My aim was a crystal with an effective electron mass of 0.37 mₑ, within 0.01 mₑ, chosen from 11 crystals that contain magnesium. I calculated each candidate's effective electron mass in turn with PBEsol in VASP 6.6.1. All structures were first relaxed with PBE, and the calculations start from those.

I started from earlier calculations, which provide the band gap of every candidate, as listed below.

```
candidate            band gap (eV)
Mg3Cd5O8 (Pm)                0.542
Rb2CaMgF6 (Fm-3m)            6.578
Mg2SiO4 (spinel)             4.661
MgZnO2 (P3m1)                1.310
MgZn3O4 (P-43m)              1.177
Mg4SiGe3N8 (P1)              2.872
Mg2ZnCd3Se5S (P3m1)          0.796
MgZn2Se3 (P3m1)              1.306
MgZn2CdO4 (P-42m)            0.720
Mg2SiSnN4 (I-4)              1.955
CaMgPt3O8 (R3m)              1.318
```

Earlier results for crystals that contain magnesium show that those with a larger band gap mostly have a larger effective electron mass, and I used this to guide my choice.

The first candidate is MgZn2Se3, and its effective electron mass comes out as 0.11 mₑ. Falling short of the target, I turned to a crystal with a larger band gap, Mg4SiGe3N8 at 2.872 eV. It gives 0.26 mₑ. Drawing a straight line through the last two results, I expect the target near a band gap of 4.020 eV. The closest candidate left is Mg2SiO4, at 4.661 eV, which gives 0.38 mₑ. That value is what I was looking for, so the search ends with this crystal.